## Screening crystals that contain niobium for a target formation energy

The task is to find, among 9 crystals that contain niobium, a crystal with a formation energy of -2.94 eV/atom. The tolerance is 0.09 eV/atom. The calculations use PBE in CP2K, one candidate at a time. The table below gives the mean nearest-neighbour distance for each candidate. These values come from earlier calculations.

```
candidate,structure,mean nearest-neighbour distance (Å)
NbV,CsCl type,2.7463
NbAl3,I4/mmm,2.7246
ZrNbSi2,Pmmm,2.6720
NbMo4,R-3m,2.6959
YNbPb2O6,Fm-3m,2.2153
HfNb3S8,Cmmm,2.4288
NbGaCo2,P4/mmm,2.5456
NbSbSe4,Cmmm,2.6349
HfNbO4,Cmmm,2.0653
```

We use a rule from earlier results for crystals that contain niobium. In these crystals, the formation energy mostly rises with the mean nearest-neighbour distance. So a larger mean nearest-neighbour distance points to a higher formation energy.

NbV is the first candidate. It gives a formation energy of 0.04 eV/atom.

The result is too high. The search moves to a smaller mean nearest-neighbour distance. The next candidate is YNbPb2O6, at 2.2153 Å. It yields -2.21 eV/atom.

This result is too high. A crystal with a smaller mean nearest-neighbour distance is tried next. That is HfNbO4, with a mean nearest-neighbour distance of 2.0653 Å. It gives -2.98 eV/atom.

This crystal meets the target within the tolerance. No further candidates are needed.